# The change in volume per atom of oxygen-doped crystals: a search for a target value

Here we search among crystals. There are 11 oxygen-doped crystals to choose from. We want a change in volume per atom of 0.689 % (within 0.050 %). Each calculation uses Quantum ESPRESSO 7.5 with PBE and covers one candidate. Earlier calculations give the distance to the site's neighbours of each candidate. They are listed below.

\begin{tabular}{lrrr}
\hline
candidate & crystal structure & defect & mean distance to neighbours (Å) \\
\hline
Ti4CN3 & P4/mmm & O-doped, cell of 32 atoms & 2.226 \\
YSc4N5 & R-3m & O-doped, cell of 30 atoms & 2.326 \\
TiN & rock salt & O-doped, cell of 32 atoms & 2.226 \\
Zr3Ge3N8 & R3 & O-doped, cell of 28 atoms & 2.079 \\
Si2GeN4 & Pm & O-doped, cell of 28 atoms & 1.886 \\
Ti3CN2 & P-3m1 & O-doped, cell of 24 atoms & 2.213 \\
HfN & rock salt & O-doped, cell of 32 atoms & 2.374 \\
ScAl2InN4 & Pm & O-doped, cell of 32 atoms & 2.124 \\
HfCrCN & Cm & O-doped, cell of 32 atoms & 2.300 \\
Zr4C3N & R-3m & O-doped, cell of 32 atoms & 2.402 \\
Zr2Hf2CN3 & R-3m & O-doped, cell of 32 atoms & 2.379 \\
\hline
\end{tabular}

For oxygen-doped crystals, past results show a trend. When the distance to the site's neighbours is larger, the change in volume per atom is mostly smaller. We let this guide the search. First up: O-doped Si2GeN4. We get a change in volume per atom of 1.315 %. Too high, so the next pick has a larger distance to the site's neighbours. That is O-doped Zr3Ge3N8, at 2.079 Å, and it comes out at 2.317 %. The value for O-doped Zr3Ge3N8 went the wrong way. A rule of thumb is only a tendency. Clearly the distance to the site's neighbours is not the whole story. We keep searching. Since the value exceeds the target, the next candidate should have a larger distance to the site's neighbours. This is O-doped Zr4C3N, at 2.402 Å, which yields 0.153 %. A linear estimate from the last two results points to a distance to the site's neighbours near 2.322 Å. The closest remaining candidate is O-doped YSc4N5, with 2.326 Å. Its result is −0.294 %. With O-doped YSc4N5, we got further from the target, not closer. The rule of thumb failed here. Other factors matter besides the distance to the site's neighbours. The search continues. Since the value is too low, a crystal with a smaller distance to the site's neighbours is chosen next. This is O-doped ScAl2InN4, with 2.124 Å, and it gives 0.712 %. So this is the crystal that matches the target of 0.689 %. The search ends.